### Searching among crystals that contain tellurium for a given band gap

Which of the 13 crystals that contain tellurium has a band gap of 0.22 eV, within 0.05 eV? We calculate the band gap of one candidate after another with PBE in Quantum ESPRESSO. We begin from the formation energies obtained in earlier calculations, shown for each candidate in the table that follows.

| candidate | formation energy (eV/atom) |
|---|---|
| Mg2Cd2TeSe3 (Pmm2) | -0.855 |
| MgZn2Cd2Te5 (R3m) | -0.534 |
| ScCoTe (half-Heusler) | -0.747 |
| SrCdGeTe4 (P-42m) | -0.614 |
| AlGaCu2Te4 (I-4) | -0.299 |
| KLuTeS (R3m) | -1.583 |
| Cs2Na2TeS (P2_1/m) | -1.040 |
| InCuTe2 (C2/m) | -0.111 |
| Sb2Te2Se (Cm) | -0.163 |
| Mg3Cd2TeS4 (R3m) | -1.018 |
| Li2GaPTe (P4/mmm) | -0.484 |
| Pb8TeSeS6 (R-3m) | -0.530 |
| Ge2BiSb3Te8 (R3m) | -0.001 |

Within crystals that contain tellurium, those with a higher formation energy have in earlier results mostly shown a smaller band gap, so the formation energy serves as a guide when choosing among the candidates.

1. We start with AlGaCu2Te4 and obtain a band gap of 0.51 eV.
2. That is too high, so the next candidate should have a higher formation energy: InCuTe2, with -0.111 eV/atom, which gives 0.00 eV.
3. A linear estimate based on the last two results gives a formation energy of about -0.192 eV/atom, and Sb2Te2Se, with -0.163 eV/atom, is closest among the remaining candidates. Its result is 0.21 eV.

This is the crystal we were looking for, so the search ends here after three runs.